This page tracks a search for the biaxial strain in the (010) plane that brings the volume per atom of ZrTiH2 (Pmmm) to 11.111 Å³ within 0.020 Å³, with each run done in SIESTA 5.4.2 at the PBEsol level. Because runs can only be done at -2, -1, 0, +1 and +2 %, the question has to be settled at one of these settings.

A first run at 0 % comes out at 11.227 Å³. Our current value is too high. Physics points the way here: stretching a crystal usually gives it more volume. Following that, we moved to −2 % and obtained 10.998 Å³. A straight line through the last two runs reaches the target at about −1.0 %. The nearest available setting is −1 %, and it gives 11.114 Å³. The result is within the tolerance, which completes the search after three runs.